Finding a target band gap in films with (0001) faces

Goal: among 8 films with (0001) faces, find one whose band gap is 4.454 eV within 0.200 eV. Calculations use r2SCAN in the unnamed code, one crystal at a time.

We already have the mean nearest-neighbour distance of every candidate from earlier calculations. The table shows them.

| candidate | crystal structure | film | mean nearest-neighbour distance (Å) |
|---|---|---|---|
| Rb3As(0001) | P6_3/mmc | 5.4 Å | 3.624 |
| SnO2(0001) | P3_221 | 14.6 Å | 1.939 |
| Ga3Pt2(0001) | P-3m1 | 15.8 Å | 2.549 |
| SiO2(0001) | P3_221 | 16.3 Å | 1.596 |
| Pt2Sn3(0001) | P6_3/mmc | 19.5 Å | 2.729 |
| GeO2(0001) | P3_221 | 7.6 Å | 1.748 |
| TiCoO3(0001) | R-3 | 14.0 Å | 1.895 |
| LiNbO3(0001) | R-3 | 9.5 Å | 1.913 |

Earlier results show a trend for films with (0001) faces. A larger mean nearest-neighbour distance usually comes with a smaller band gap. We choose candidates with this in mind.

The search begins with GeO2(0001). The result is 3.499 eV. The value is below the target. We move to a smaller mean nearest-neighbour distance and try SiO2(0001) (1.596 Å), which gives 4.552 eV. This crystal fits, and the search is done after two runs.